## Tuning the entropy at 298 K of Cu (fcc) by pressure

At which pressure does the entropy at 298 K of Cu (fcc) reach 31.1 J/(K·mol of atoms), within 0.1 J/(K·mol of atoms)? We answered this with calculations using PBEsol in VASP. The available runs are restricted to 0, 1.5, 3 and 6 GPa, and intermediate settings were not computed.

At 0 GPa, the starting point, the result is 31.4 J/(K·mol of atoms). With the first run at an extreme setting giving too high a value, there was only one way to go, and 1.5 GPa was run next, giving 31.0 J/(K·mol of atoms).

The result falls within the tolerance, so no further runs are needed. In total the search took two runs. To reach exactly 31.1 J/(K·mol of atoms), the interpolated setting would be about 1.12 GPa.